# Strain along [001] under uniaxial stress needed for a chosen minimum optical phonon frequency in LiAl (Fd-3m)

For LiAl (Fd-3m), I need the strain along [001] under uniaxial stress that brings the minimum optical phonon frequency to 266.9 cm⁻¹, within 0.8 cm⁻¹. The runs use PBE in the unnamed plane-wave code. The available settings are 0, +1, +2 and +3 %, and nothing in between.

At +2 % the result is 256.3 cm⁻¹. The value is too low, and one run gives no direction. Second run at +1 %: 261.6 cm⁻¹. Drawing a straight line through the last two results, I expect the target at about 0.0 %. At 0 %, the nearest setting, the result is 266.7 cm⁻¹. That is within the tolerance, so I stop here.